The mean nearest-neighbour distance of CoCu (WC type) as a function of thickness of a film with (11-20) faces

Our task is to find the thickness of a film with (11-20) faces that brings the mean nearest-neighbour distance of CoCu (WC type) to 2.384 Å, within 0.001 Å. Each trial is a calculation with PBE, run in the unnamed code. The available settings are limited to 5, 6.2, 7.5 and 8.7 Å. Other settings cannot be computed.

At 7.5 Å, the starting point, the value comes out as 2.396 Å. We are above the target so far. To learn which way to go, we calculate at 8.7 Å as well, which gives 2.405 Å. This moved the value away from the target, so we go the other way. At 6.2 Å the result is 2.393 Å. That step brought us closer but did not reach the target. We go on to 5 Å and obtain 2.384 Å. This meets the target of 2.384 Å within the tolerance. The search took four runs.

The table below lists every run described above, in the order in which it was made.

```
thickness (Å),mean nearest-neighbour distance (Å)
7.5,2.396
8.7,2.405
6.2,2.393
5,2.384
```